This page records a search among 9 crystals that contain barium for a density of 5.7 g/cm³, within 0.1 g/cm³. Each candidate is calculated in turn with BLYP in VASP 6.6.1.

The mean atomic mass is already known for each candidate and is listed below.

| candidate | mean atomic mass (u) |
|---|---|
| BaSnO3 (cubic perovskite) | 60.8 |
| BaSrMgWO6 (F-43m) | 52.9 |
| BaZrO3 (cubic perovskite) | 55.3 |
| BaSrZr2O6 (P4/mmm) | 50.3 |
| Ba2MgWO6 (Fm-3m) | 57.9 |
| BaTiO3 (cubic perovskite) | 46.6 |
| Ba2TiSnO6 (P4/mmm) | 53.7 |
| BaTaO3 (cubic perovskite) | 73.3 |
| Ba2TiSnO6 (Pmm2) | 53.7 |

Among crystals that contain barium, a higher mean atomic mass has mostly been found together with a higher density in earlier results. The choice of the next candidate was guided by this.

The first candidate is BaSrMgWO6, for which 6.4 g/cm³ is obtained.

The value lies above the target, and a candidate with a lower mean atomic mass is taken: BaTiO3 (46.6 u), which gives 5.7 g/cm³.

The target of 5.7 g/cm³ is met within the tolerance, so this crystal is the one that was looked for.